Of 11 crystals of space group R3m, which reaches a band gap of 2.756 eV, within 0.100 eV? Calculations with B3LYP in VASP answer this, one candidate at a time. Geometries come from a prior relaxation with PBEsol.

Each candidate is listed with its known mean atomic mass:

```
candidate    mean atomic mass (u)
Al2AsP                      39.96
RbLiBrCl                    51.94
CuTeCN                      54.29
Zn4PbSe5                    86.36
Si3Ge2                      45.90
SiGe3                       61.49
Zn3Cd2Se2S3                 67.51
ZnAlInO4                    38.74
Al3InP4                     39.96
CaTiO3                      27.19
Sn4TeSeS6                   72.81
```

The choice is guided by earlier results for crystals of space group R3m: a higher mean atomic mass usually comes with a smaller band gap.

Starting with Zn4PbSe5 gives a band gap of 1.687 eV. The value lies below the target, so Sn4TeSeS6 is chosen for its lower mean atomic mass, 72.81 u. It yields 1.223 eV. Sn4TeSeS6 gives a result further from the target, contrary to the rule of thumb. So more than mean atomic mass matters. With the result below the target, I move to CuTeCN, whose mean atomic mass of 54.29 u is lower. The calculation gives 2.701 eV. This is within the tolerance, and the search stops at this crystal after three runs.